Target: a formation energy of -0.711 eV/atom, within 0.100 eV/atom. Candidates: 12 crystals that contain niobium. Each is calculated with r2SCAN in VASP, one at a time.

For each candidate, the mean nearest-neighbour distance from earlier calculations is shown in the table.

| candidate | mean nearest-neighbour distance (Å) |
|---|---|
| Ta2NbPN2 (Pm) | 2.148 |
| TaNb2Al7Co2 (Cm) | 2.634 |
| NaNbN2 (R-3m) | 2.204 |
| NbWSi4 (I4_1/amd) | 2.649 |
| KNaNbBiO6 (F-43m) | 2.163 |
| Ba2NbBiO6 (Amm2) | 2.145 |
| NbWO4 (P-42_1m) | 2.000 |
| NaLiNb2O6 (R3) | 1.949 |
| KNbCdWO6 (F-43m) | 2.130 |
| Nb6InSn (Pm-3) | 2.704 |
| TaNbO4 (P2_1/c) | 2.006 |
| HfTiNb2Si4 (Pm) | 2.508 |

The choice is guided by earlier results for crystals that contain niobium. In these, the formation energy is mostly higher where the mean nearest-neighbour distance is larger. First candidate: TaNbO4. Result: -2.826 eV/atom. Too low. Next is HfTiNb2Si4, whose mean nearest-neighbour distance is larger at 2.508 Å. The result is -0.716 eV/atom. This crystal is the one that was looked for.